Calculations with PET-MAD-S 1.6 in UPET 0.3.1 are used to find the biaxial strain in the (0001) plane at which the mean nearest-neighbour distance of Al2SbP (R3m) comes to 2.453 Å, within 0.001 Å. The available runs cover -1.6, -0.8, 0, +0.8 and +1.6 % and nothing in between.

Starting from 0 %, the calculation gives 2.458 Å. The value so far is too high. Since stretching a crystal usually moves its atoms apart, the next setting to try is -1.6 %, which gives 2.444 Å.

A linear estimate from the last two results points to about -0.57 %. We run the nearest available setting, -0.8 %, and get 2.451 Å. The search ends without a match. The target, 2.453 Å, falls between the results for -0.8 % and 0 %, two adjacent settings, yet both miss it by more than the tolerance. The nearest result is 2.451 Å, from -0.8 %. Drawing a straight line between the two results puts the target at roughly -0.57 %.